For Pt2Se3S (single layer), the biaxial strain in its plane is sought at which the mean nearest-neighbour distance equals 2.4976 Å to within 0.0020 Å. The runs are done with GFN1-xTB in tblite 0.8.0. The available settings are limited to 0, +1.2, +2.4 and +4.8 %.

At 0 %, the first result is 2.4828 Å. So far the value was too low. The next setting, +1.2 %, lies on the side indicated by the fact that stretching a crystal usually moves its atoms apart. Its result was 2.4898 Å. By a straight line through the two latest values, the target lies at about +2.5 %. At +2.4 %, the nearest setting, the result is 2.4976 Å. The target of 2.4976 Å is met within the tolerance, and the search is complete.